### Searching crystals that contain arsenic for a wanted value of band gap

The target was a band gap of 0.65 eV, with a tolerance of 0.10 eV, and the candidates were 14 crystals that contain arsenic. Each run used PBE+D3(BJ) in GPAW and covered a single candidate.

For every candidate, the mean atomic mass had been known beforehand. The table below gave it.

```
candidate  structure  mean atomic mass (u)
AsPF10           P-1                  24.7
Ga4AsP3        P-43m                  55.8
CdAsTe3         C2/m                 114.0
Ga4SbAsP2         Pm                  67.2
AuSbAsBr         R3m                 118.4
VSbAs2Br2      P-6m2                  80.4
Al2AsNO8        P222                  22.6
As4Te3S3        C2/m                  77.9
GaAsSe2S2         Pm                  61.1
TaAsCl8           P2                  53.9
V2SbAsS6          Cm                  49.1
ZnCdAsPS6         P1                  47.6
NbSbAs2F2      P-6m2                  67.1
GaInAs2          R3m                  83.6
```

Among crystals that contain arsenic, earlier results showed that the band gap was mostly smaller where the mean atomic mass was higher. The search followed this trend. For the first candidate, CdAsTe3, the calculation gave 0.00 eV. The last value fell short of the target, so GaInAs2, with its lower mean atomic mass of 83.6 u, was calculated next, giving 0.00 eV. Since the value was below the target, the search moved to a lower mean atomic mass with Ga4SbAsP2, at 67.2 u, which gave 0.00 eV. The value lay below the target, so the search moved to a lower mean atomic mass. For Ga4AsP3, with 55.8 u, the calculation gave 1.29 eV. According to a straight line through the two latest points, the target corresponded to a mean atomic mass near 61.5 u. We chose GaAsSe2S2, whose mean atomic mass of 61.1 u came closest, and obtained 0.00 eV. The search was closed after five runs. Based on what had been computed and on the rule that steered the choice of candidates, a mean atomic mass between 55.8 u and 61.1 u was expected for the wanted crystal. No untried candidate fell between those bounds. The result nearest to the goal was 1.29 eV, obtained for Ga4AsP3.